**Choosing biaxial strain in the (001) plane to set the mean nearest-neighbour distance of Hf3NbO8 (P-4m2)**

The aim is to find the biaxial strain in the (001) plane at which Hf3NbO8 (P-4m2) has a mean nearest-neighbour distance of 2.031 Å, to within 0.001 Å. I use PBEsol in Quantum ESPRESSO. I can run calculations only at the following settings: -2.25, -1.5, -0.75 and 0 %.

At 0 %, the result is 2.047 Å. The value so far is too high. Since stretching a crystal usually moves its atoms apart, I moved to -0.75 %, which gives 2.039 Å. Fitting a straight line to the last two runs, I expect the target near -1.50 %. The run at -1.5 %, the nearest option, gives 2.031 Å. The value is close enough to 2.031 Å, so I end the search after three runs.